Using PBE in VASP 6.6.1, we search for the strain along [010] under uniaxial stress at which the effective hole mass of LaInO3 (Pnma) equals 1.145 mₑ to within 0.004 mₑ. Here the choice is limited: a run can be performed at -1.5, -0.75, 0, +0.75 and +1.5 %, and at no other setting.

Starting at 0 %, we obtain 1.121 mₑ. We are below the target and need a second point to see which way to go. At +1.5 % the calculation gives 1.096 mₑ. By a linear estimate from the last two runs, the target should lie at about -1.44 %. The run at -1.5 %, the nearest setting available, gives 1.178 mₑ.

With the target enclosed by the runs at -1.5 % and 0 %, we choose -0.75 %, which lies between them, and the calculation gives 1.144 mₑ. The result therefore lies close enough to the target of 1.145 mₑ, and we stop after four runs. By interpolation between the runs, we can place the exact value of 1.145 mₑ at roughly -0.772 %.